Using CP2K and LDA, we sought the strain along [001] under uniaxial stress at which the transverse strain of CdAl2O4 (spinel) comes to 0.6 %, with a tolerance of 0.1 %. Runs are available only at -1.6, -0.8, +0.8 and +1.6 %.

The first run, at -0.8 %, gives 0.3 %.

Because a crystal that is stretched in one direction usually shrinks across it, a result that is too low points to -1.6 %. That run gives 0.6 %. This lies close enough to the target of 0.6 %, and the search is complete after two runs.